### Setting strain along [110] under uniaxial stress so that Ba3Ti2TaO9 (P4/mmm) has the wanted mean nearest-neighbour distance

MACE-MPA-0 calculations in MACE are used to find the strain along [110] under uniaxial stress at which Ba3Ti2TaO9 (P4/mmm) has a mean nearest-neighbour distance of 2.1604 Å, to within 0.0008 Å. The available settings are -3, -1.5, 0, +1.5 and +3 %, and no runs can be made at other values.

First run at 0 %: 2.1720 Å. The last result is too high, and stretching a crystal usually moves its atoms apart. The next run therefore uses −1.5 % and gives 2.1663 Å. On a straight line through the last two runs, the target falls at about −3.1 %. The run at −3 %, closest to that, gives 2.1609 Å. This meets the target within the tolerance, and no further runs are needed.